**The band gap of AlBN2 (R3m) as a function of biaxial strain in the (11-20) plane: locating the target**

For AlBN2 (R3m), we are looking for the biaxial strain in the (11-20) plane that gives a band gap of 4.54 eV within 0.01 eV. Each run is an mBJ calculation in VASP. The crystal structures were relaxed beforehand with PBEsol. We can carry out the calculations at -3, -2, -1 and 0 %, and at no other settings.

The first run, at 0 %, gives 4.57 eV. A value that is too high from the very end of the range narrows things down to one side. Our next run therefore used −2 %, and it returned 4.48 eV. From the last two points, a straight line hits the target at roughly −0.7 %. The closest setting on offer is −1 %, with a result of 4.54 eV. With that inside the tolerance, we can stop. The search used three runs altogether.

Below is the complete list of runs, kept in the order they were made.

\begin{tabular}{lr}
\hline
strain (\%) & band gap (eV) \\
\hline
0 & 4.57 \\
-2 & 4.48 \\
-1 & 4.54 \\
\hline
\end{tabular}